# The density of GeTeO4 (Cmmm) as a function of pressure: search for the target value

At which pressure does the density of GeTeO4 (Cmmm) come to 6.320 g/cm³, within 0.030 g/cm³? This is answered by PBEsol calculations carried out in GPAW. Only 0, 5, 10, 15 and 20 GPa are supported as settings for new runs.

At 0 GPa, a value of 6.172 g/cm³ is obtained. It is known that pressure raises the density. With the current value too low, 5 GPa was therefore chosen next, and 6.328 g/cm³ was obtained. Since the target is reached within the tolerance, the search is complete. Interpolation between the runs places exactly 6.320 g/cm³ at about 4.74 GPa.